# Selecting from crystals of space group P4/mmm by longitudinal speed of sound

Among 16 crystals of space group P4/mmm, which reaches a longitudinal speed of sound of 6.094 km/s to within 0.100 km/s? Calculations with UPET at the PET-OMat-S level, one crystal at a time, decide it. The known mean atomic mass of each candidate:

```
candidate  mean atomic mass (u)
Cd4Te2SeS                   102
MnNi6Pd                      64
FePd6Sb                     102
Mn6Cd2CN                     58
CsYSn2O6                     56
WMoN2                        77
TiNbAl2                      49
HfAlPd6                     105
FeCo2Ni                      58
Nb5WMo4                     103
TaMoC2                       75
Zn2TeSe                      84
NbAlPb2O6                    63
Nb2MnFe                      74
Al5RhW2                      76
In2Co                        96
```

For crystals of space group P4/mmm, earlier results mostly pair a higher mean atomic mass with a lower longitudinal speed of sound, and this guides the search.

The first candidate is Nb2MnFe, with a longitudinal speed of sound of 5.729 km/s. Below the target, hence MnNi6Pd next, whose mean atomic mass of 64 u is lower. Result: 5.598 km/s. The result for MnNi6Pd went against the expected trend, so factors besides the mean atomic mass matter. The search goes on. Since the value is too low, we pick CsYSn2O6 with its lower mean atomic mass (56 u) and obtain 6.119 km/s. That matches 6.094 km/s within tolerance, and this crystal is the one looked for, found after three runs.